For SiO2 (P3_221), what biaxial strain in the (0001) plane gives a volume per atom of 12.52 Å³ within 0.04 Å³? Calculations with non-SCC DFTB, done in DFTB+ 25.1, will tell us. Only a fixed set of settings is available for the runs, namely -1, 0, +1 and +2 %.

A first run at 0 % returns 12.29 Å³. The result so far is too low. Since stretching a crystal usually gives it more volume, the next setting should lie on the side that corrects this, so we ran +1 %, which gave 12.54 Å³. This result meets the target within the tolerance, so we stopped the search at this point.